We now use VASP and r2SCAN to find out at what volume per atom the pressure of IrSe (rock salt) comes to 0.5 GPa, allowing a tolerance of 0.5 GPa. Only the following settings are available for the runs: 17.092, 17.434, 17.455 and 18.289 Å³.

At 17.434 Å³, the first run comes out at -2.6 GPa. So far the value is too low. Since a smaller volume means a higher pressure, the next setting to try is 17.092 Å³, which gives 0.7 GPa. This is within the tolerance, so the search ends here. An interpolation between the runs suggests that exactly 0.5 GPa lies at about 17.1127 Å³.